The aim here is to find, among 13 crystals that contain germanium, one with an elastic constant C11 of 123.45 GPa to within 9.00 GPa. Each candidate is calculated in turn using rev-vdW-DF2 in CP2K.

The table below summarizes what earlier calculations give for the mean nearest-neighbour distance of each candidate.

| candidate | mean nearest-neighbour distance (Å) |
|---|---|
| GeSn (R-3m) | 2.676 |
| GeC3 (P-4m2) | 1.732 |
| SiGe (zinc blende) | 2.427 |
| Ge2TeSe (P4/mmm) | 2.940 |
| GeSnS2 (R3m) | 2.714 |
| GeBiSbTe4 (R3m) | 3.063 |
| Ge4Se3S (R3m) | 2.610 |
| CaGeO3 (cubic perovskite) | 2.052 |
| GeSb2Se4 (R3m) | 2.812 |
| GeSb2Te2Se2 (R3m) | 2.917 |
| HfTaGe2 (P4/mmm) | 2.667 |
| GeS (R3m) | 2.570 |
| Sc4GeTe7 (P-3m1) | 2.904 |

Earlier results for crystals that contain germanium show that those with a larger mean nearest-neighbour distance mostly have a lower elastic constant C11, which helps guide the choice here.

1. We begin with GeS, whose elastic constant C11 comes out as 106.28 GPa.
2. Too low, so a smaller mean nearest-neighbour distance is called for. The next choice is CaGeO3, at 2.052 Å, and it yields 298.02 GPa.
3. The last result is too high, which points to a crystal with a larger mean nearest-neighbour distance. For SiGe, with 2.427 Å, we get 128.48 GPa.

So this crystal is the one sought, found in three runs.